At what biaxial strain in the (0001) plane does the mean nearest-neighbour distance of NbMoCN (P3m1) reach 2.2079 Å, to within 0.0020 Å? We answer this with calculations using PET-MAD-S 1.6 in UPET. Calculations can only be run at the following settings: -2.4, -1.2, 0, +1.2 and +2.4 %.

The first calculation is made at -2.4 % and gives 2.1752 Å. At this stage the value is too low. We know that stretching a crystal usually moves its atoms apart, so we move to -1.2 % and obtain 2.1805 Å. That moved the value the right way, though not far enough. Going further, to +1.2 %, gives 2.1964 Å. A linear estimate from the last two runs puts the target at about +2.9 %. The nearest setting we can use is +2.4 %, giving 2.2069 Å. This is within the tolerance, so the search stops here.